Among 10 crystals that contain bismuth, one with a bulk modulus of 94.02 GPa (tolerance 4.00 GPa) is sought. Candidates are calculated one after the other with MACE-MPA-0 in MACE 0.3.16.

For each candidate, the formation energy is already known from previous calculations. The values are:

| candidate | structure | formation energy (eV/atom) |
|---|---|---|
| LaAgBiSb | P4/nmm | −0.708 |
| Co3Bi2Te2 | C2/m | −0.028 |
| In2Ag3BiO6 | C2/m | −1.088 |
| TiAlBi2O6 | P4/mmm | −2.140 |
| Gd2Bi4IClO8 | I4/mmm | −2.124 |
| NaZrTiBiO6 | Cm | −2.588 |
| LaAl2BiO6 | R3 | −2.837 |
| InCu2BiO4 | P2/m | −1.121 |
| Sc3BiO6 | R3 | −3.060 |
| Zr2InBiTe2 | P-4m2 | −0.561 |

Among crystals that contain bismuth, a higher formation energy has mostly gone together with a lower bulk modulus in earlier results. The search uses this as a guide. The first candidate is Co3Bi2Te2, and its bulk modulus comes out as 31.81 GPa. This is too low, so a crystal with a lower formation energy is next: In2Ag3BiO6, whose formation energy is −1.088 eV/atom. It gives 92.13 GPa. Since this is within the tolerance of the target, no further crystals need to be examined.